**Finding the right strain along [11-20] under uniaxial stress for a chosen Fermi velocity in InAg (WC type)**

We want the strain along [11-20] under uniaxial stress at which InAg (WC type) has a Fermi velocity of 10.99 ×10⁵ m/s, to within 0.01 ×10⁵ m/s, and we find it with PBE calculations in VASP. Only 0, +0.75, +1.5 and +2.25 % are available as settings for the runs.

To begin with, a run at 0 % gives 11.09 ×10⁵ m/s. The opening run sat at one end of the range of settings, and its value was too high. With only one direction left to explore, we move to +1.5 %, which produces 10.99 ×10⁵ m/s. This is close enough to the target of 10.99 ×10⁵ m/s, and the search stops.